Target: an elastic constant C44 of 90.4 GPa ± 2.0 GPa. Candidates: 13 crystals that contain silicon. Method: MACE-MPA-0, MACE, one candidate per run. The candidates and their formation energy, as obtained in earlier calculations, are set out below.

| candidate | formation energy (eV/atom) |
|---|---|
| FeRuSi4 (R-3m) | -0.28 |
| Li2ZnSi3 (P3m1) | -0.11 |
| ZnSiN2 (P3m1) | -0.54 |
| Co6PdPtSi8 (R3) | -0.52 |
| SiGe3 (P-4m2) | 0.01 |
| V3FeSi4 (R3) | -0.43 |
| ZrZn2SiO6 (R3) | -2.42 |
| RuMo2Si6 (P-3m1) | -0.13 |
| Nb5SiC6 (P31m) | -0.21 |
| Co3PdSi4 (R3) | -0.51 |
| Pt3IrSi4 (I4mm) | -0.58 |
| YNbSi4 (I4/mmm) | -0.10 |
| Si20Sn3C (P3m1) | 0.12 |

Among crystals that contain silicon, earlier calculations indicate that a higher formation energy usually goes with a lower elastic constant C44, and the search is guided accordingly.

Li2ZnSi3 is calculated first, giving an elastic constant C44 of 34.9 GPa.

Since the value lies below the target, Pt3IrSi4 is chosen for its lower formation energy of -0.58 eV/atom. Its result is 74.7 GPa.

Too low. Moving to a lower formation energy, the search takes ZrZn2SiO6, whose formation energy is -2.42 eV/atom, and obtains 89.7 GPa.

The value 89.7 GPa for ZrZn2SiO6 satisfies the target of 90.4 GPa, which ends the search after three runs.